### Picking one of the crystals of space group Cmc2_1 by its band gap

Using PBE in Quantum ESPRESSO 7.5, I went through 8 crystals of space group Cmc2_1 one at a time to find one with a band gap of 2.028 eV, allowing 0.080 eV.

The formation energy of each candidate was already known from earlier calculations:

```
candidate  formation energy (eV/atom)
LaSbO4                          -2.28
Sc2ZrHfO7                       -3.27
Rb2S3                           -0.81
K2S3                            -0.81
TaAlO4                          -2.69
LaTaO4                          -3.23
Zn2CdS3                         -0.75
Cs2S3                           -0.84
```

Earlier results for crystals of space group Cmc2_1 showed that those with a higher formation energy mostly had a smaller band gap, so I used that to guide the choice. My first pick was Sc2ZrHfO7, with a result of 2.999 eV. That was too high, so I took a crystal with a higher formation energy next: LaSbO4, with a formation energy of -2.28 eV/atom. It gave 2.072 eV. That matched the target of 2.028 eV within the tolerance, which made this crystal the answer.